# Tuning the density of YTiGe (P4/nmm) through the biaxial strain in the (001) plane

For YTiGe (P4/nmm), I determine with MACE-MPA-0 calculations in MACE the biaxial strain in the (001) plane at which the density comes to 5.45 g/cm³ within 0.02 g/cm³. Only the settings -2.4, -1.2, 0, +1.2 and +2.4 % could be computed, so the answer has to be chosen from among them.

My first run, at 0 %, gives 5.55 g/cm³.

At this point my result was too high. It is known that stretching a crystal usually lowers its density, so the next setting I chose was +1.2 %, and it yielded 5.46 g/cm³. This is close enough to 5.45 g/cm³ to meet the tolerance, and I stopped there.